### Which of the crystals of space group C2/m has the wanted electronic permittivity

The electronic permittivity is to be 4.39, within 0.04, for one of 10 crystals of space group C2/m. Candidates are calculated singly with r2SCAN+D3(BJ), using the unnamed plane-wave code. Before these calculations, the structures were relaxed with r2SCAN.

For reference, earlier calculations provide the band gap of every candidate:

<table>
<tr><th>candidate</th><th>band gap (eV)</th></tr>
<tr><td>ThHf2O6</td><td>5.62</td></tr>
<tr><td>LaMg2TaO6</td><td>3.69</td></tr>
<tr><td>Y2ScCu3O6</td><td>2.73</td></tr>
<tr><td>CaMgSe2</td><td>2.68</td></tr>
<tr><td>Ba2LaTaO6</td><td>4.13</td></tr>
<tr><td>Y2ScAg3O6</td><td>2.74</td></tr>
<tr><td>Ca2LaTaO6</td><td>3.95</td></tr>
<tr><td>TaGaO4</td><td>4.71</td></tr>
<tr><td>Nb2O5</td><td>2.73</td></tr>
<tr><td>Y2ScAu3O6</td><td>2.76</td></tr>
</table>

For crystals of space group C2/m, earlier results show the electronic permittivity is mostly lower where the band gap is larger. That points the way.

Candidate 1 is LaMg2TaO6, with an electronic permittivity of 3.87. The value is too low. Moving to a smaller band gap, CaMgSe2 (2.68 eV) gives 4.41. This is the crystal we were looking for, so the search ends here.